# Searching crystals of two elements for a wanted band gap

Among 8 crystals of two elements, we look for a band gap of 1.543 eV. A deviation of up to 0.200 eV is accepted. Candidates are calculated one by one with PBE0, using VASP. The structures used here come from an earlier relaxation with PBE. For every candidate, we already know the mean atomic mass:

\begin{tabular}{lrr}
\hline
candidate & structure & mean atomic mass (u) \\
\hline
GeO2 & P3\_221 & 34.9 \\
InAs & wurtzite & 94.9 \\
InN & zinc blende & 64.4 \\
SnO2 & rutile & 50.2 \\
BeO & rock salt & 12.5 \\
Ge13Sn & Cm & 75.9 \\
CdS & wurtzite & 72.2 \\
Si3N4 & I-43d & 20.0 \\
\hline
\end{tabular}

Earlier results for crystals of two elements give a useful rule. A higher mean atomic mass mostly comes with a smaller band gap. So the mean atomic mass guides the choice.

The search begins with Ge13Sn, which gives 0.271 eV. This is too low. So the next crystal should have a lower mean atomic mass. We take InN, with mean atomic mass 64.4 u. It gives 1.050 eV. A straight line through the last two results reaches the target at a mean atomic mass near 57.1 u. The closest candidate still left is SnO2 (50.2 u), which gives 3.084 eV. Result: no match. By the search rule and the data so far, the mean atomic mass should lie between 50.2 u and 64.4 u. The remaining candidates all fall outside this range. Closest result: InN, with 1.050 eV.